The aim is to identify which of 9 crystals of four elements has a minimum direct gap of 0.92 eV within 0.10 eV. Candidates are calculated one after another with HSE06 in VASP. Relaxed structures from r2SCAN served as input for the calculations reported here.

The following table gives the known mean atomic mass of every candidate.

```
candidate,mean atomic mass (u)
ZnAlSbS (R3m),61.5
Sc4ZnAs4S (R3m),57.7
In4TeSe2S (Fmm2),97.1
Sr2TaInO6 (P4/mmm),56.7
LaYSc2O6 (P-3m1),41.4
NbInPb2O6 (P4/mmm),71.8
ZrTi2Pb3O9 (Pm),63.5
La2ScAlSe6 (Fm-3m),82.4
YSc6GaN8 (C2),33.8
```

Candidates are selected using a trend found in earlier results for crystals of four elements: those with a higher mean atomic mass mostly have a smaller minimum direct gap. A first calculation is made for Sr2TaInO6, yielding 3.75 eV. This result is above the target, so a crystal with a higher mean atomic mass is taken next: In4TeSe2S, whose mean atomic mass is 97.1 u. It gives 0.39 eV. From the last two results, a linear estimate points to a mean atomic mass of roughly 90.7 u. Among those left, La2ScAlSe6 is closest with 82.4 u. It returns 1.25 eV. The search was ended at this stage. According to the guiding rule and the values computed so far, a mean atomic mass between 82.4 u and 97.1 u would be required. None of the untried candidates has a mean atomic mass in that range. The closest value, 1.25 eV, was obtained for La2ScAlSe6.